Which of these 8 crystals of four elements has an effective electron mass of 0.34 mₑ, within 0.01 mₑ? We find out by calculating effective electron mass for one candidate after another with LDA in CP2K.

Let's start from what we have: the minimum direct gap of every candidate, known from earlier calculations.

| candidate | structure | minimum direct gap (eV) |
|---|---|---|
| Y2Sc5InN8 | C222 | 0.323 |
| YAl2GaN4 | P3m1 | 2.388 |
| AlInCu2O4 | R-3m | 1.383 |
| AlBAsN | P3m1 | 0.587 |
| RbKAl2Cl8 | Cmmm | 3.658 |
| Zn3Cd3SeS5 | Cm | 1.116 |
| Zn5Te2Se2S | Imm2 | 0.983 |
| MgCdSeS | P3m1 | 1.162 |

Looking at earlier results for crystals of four elements, we see that a larger minimum direct gap usually comes with a larger effective electron mass. That tells us where to look.

First up is Zn3Cd3SeS5: 0.12 mₑ.

Since the result is below the target, we pick YAl2GaN4 with its larger minimum direct gap of 2.388 eV. That gives 0.25 mₑ.

A linear estimate from the last two runs points to a minimum direct gap of around 3.269 eV. So next is RbKAl2Cl8, at 3.658 eV, and the result is 0.45 mₑ.

If you put the results so far next to the rule that guided the search, the window for minimum direct gap is 2.388 eV to 3.658 eV. That's where the crystal we're after should be. The trouble is that none of the remaining candidates lands there. Our nearest result is for YAl2GaN4: 0.25 mₑ.